Biaxial strain in the (0001) plane as a control on the band gap of LiIO3 (P6_3)

Calculations with PBE in VASP serve to locate the biaxial strain in the (0001) plane at which LiIO3 (P6_3) reaches a band gap of 3.53 eV, within 0.02 eV. Only the settings -2, -1, 0, +1 and +2 % were available for the runs.

The search begins at 0 %, with a result of 3.62 eV. The result lies above the target. To find out which way to move, the next run is made at +1 %, which gives 3.68 eV.

The wrong direction was taken, so -1 %, on the other side, is tried next. It yields 3.52 eV. Here the target of 3.53 eV is met within the tolerance, after three runs in total. By interpolating between the runs, the setting that gives exactly 3.53 eV comes to about -0.90 %.